# The defect formation energy of point defects in crystals that contain nitrogen: a targeted search

The question is which of 10 point defects in crystals that contain nitrogen has a defect formation energy of 3.28 eV, within 0.30 eV. We calculate the defect formation energy for one candidate at a time, with PBE in VASP 6.6.1.

Previous calculations provide the outward shift of the neighbours of all candidates, and we summarise them in the table that follows.

| candidate | crystal structure | defect | mean outward shift of neighbours (Å) |
|---|---|---|---|
| ZrHf3Nb2N6 | P3m1 | Nb vacancy (site 1 of 2), cell of 35 atoms | 0.02 |
| TaMo7N8 | P3m1 | Mo vacancy (site 3 of 3), cell of 31 atoms | 0.01 |
| TaMo2N3 | Pmm2 | N vacancy (site 3 of 4), cell of 23 atoms | −0.02 |
| Si5GeN8 | R-3m | N vacancy (next to 1 Ge and 3 Si), cell of 27 atoms | −0.01 |
| Y2ScAlN4 | P2/m | Y vacancy (site 1 of 2), cell of 31 atoms | 0.09 |
| Sc2AlN3 | Immm | Sc vacancy, cell of 29 atoms | 0.12 |
| ScInN2 | R-3m | N vacancy (next to 6 Sc), cell of 31 atoms | 0.07 |
| Sc6AlInN8 | Pmmm | Sc vacancy (site 1 of 3), cell of 31 atoms | 0.15 |
| Y2InN3 | Immm | Y vacancy, cell of 29 atoms | 0.19 |
| HfTiN2 | Cmmm | Ti vacancy (site 1 of 2), cell of 23 atoms | 0.10 |

Earlier results for point defects in crystals that contain nitrogen show that those with a larger outward shift of the neighbours mostly have a higher defect formation energy. This guides the choice of the next candidate.

For the Y vacancy in Y2ScAlN4, the first candidate, the defect formation energy is 8.12 eV. Too high. The next candidate should have a smaller outward shift of the neighbours, so we take the N vacancy in Si5GeN8, whose outward shift of the neighbours is −0.01 Å. Result: 3.96 eV. The result is above the target. We therefore choose a candidate with a smaller outward shift of the neighbours, namely the N vacancy in TaMo2N3 (−0.02 Å), and obtain 1.34 eV. Here the search is closed with a negative result. The wanted crystal, aimed at 3.28 eV, should have an outward shift of the neighbours from −0.02 Å to −0.01 Å, judging by the guiding rule and the data at hand. No untried candidate has an outward shift of the neighbours there. Of all three runs, the one closest to the goal gave 3.96 eV for the N vacancy in Si5GeN8.